## Finding the biaxial strain in the (001) plane that gives Si7Ge (P-43m) a chosen mean nearest-neighbour distance

At which biaxial strain in the (001) plane does the mean nearest-neighbour distance of Si7Ge (P-43m) reach 2.329 Å, within 0.002 Å? Calculations with LDA in VASP answer this. Calculations are available only at the following settings: -3.6, -2.4, -1.2 and 0 %.

The first run, at 0 %, gives 2.351 Å. The value so far is too high. Since stretching a crystal usually moves its atoms apart, the next setting should lie on the side this indicates, so we try -2.4 %. It gives 2.329 Å. The search therefore ends after two runs, since the result is within the tolerance.